At which biaxial strain in the (0001) plane does the volume per atom of ZrHfSe4 (P-3m1) come to 24.716 Å³, within 0.060 Å³? Calculations with PBE+D3(BJ), run in VASP, are used to answer this. The available settings are limited to -1, 0, +1 and +2 %.

A first run at −1 % gives 23.895 Å³.
So far the result is too low. It is known that stretching a crystal usually gives it more volume. The next setting was therefore +1 %, which gave 24.679 Å³.
This is within the tolerance of the target, and the search ends.